The question is at which strain along [0001] under uniaxial stress the volume per atom of LaScFeBiO6 (R3) reaches 13.24 Å³, within 0.01 Å³. Calculations with SevenNet-l3i5 in SevenNet provide the answer. Calculations are available only at -1.5, -0.75, 0, +0.75 and +1.5 %, so the search is confined to these settings.

Starting at +1.5 %, the calculation gives 13.40 Å³. It is known that stretching a crystal usually gives it more volume. As the result so far was too high, the search continued with 0 %, yielding 13.28 Å³.

A straight line through the last two results reaches the target at about -0.50 %. The nearest available setting is -0.75 %, which gives 13.22 Å³. Between -0.75 % and 0 %, two adjacent settings among those available, the result passes through the target of 13.24 Å³ without either one falling within the tolerance. Of these, -0.75 % is closer, at 13.22 Å³, and linear interpolation suggests the target would be met at about -0.50 %.